Using revPBE in SIESTA 5.4.2, we calculated the density of one candidate at a time, looking among 12 crystals of space group F222 for a value of 8.4 g/cm³ within 0.2 g/cm³.

Before any runs were made, the mean atomic mass of every candidate was available, and the table listed it.

| candidate | mean atomic mass (u) |
|---|---|
| SrYCo4C4 | 46.03 |
| TiNbGe4 | 71.88 |
| TiPdSi | 60.79 |
| HfTiSi2Ge2 | 71.30 |
| HfSiGe | 93.07 |
| SrYPd4C4 | 65.03 |
| SrYIr4C4 | 99.34 |
| TiPtSi | 90.34 |
| TiSiGe | 49.53 |
| TiTaGe4 | 86.56 |
| TiVGe4 | 64.89 |
| SrYPt4C4 | 100.49 |

For crystals of space group F222, earlier results indicated that a higher mean atomic mass mostly went with a higher density. We used this to choose among the candidates.

Starting with SrYIr4C4, we found a density of 11.2 g/cm³.

Since the last result was too high, a candidate with a lower mean atomic mass was taken. For TiNbGe4 (71.88 u), 7.1 g/cm³ was obtained.

A straight line through the last two results put the target at a mean atomic mass of about 80.59 u. Of the remaining candidates, TiTaGe4 came nearest, at 86.56 u, and gave 8.5 g/cm³.

The result was within the tolerance of the target, which identified this crystal as the one sought.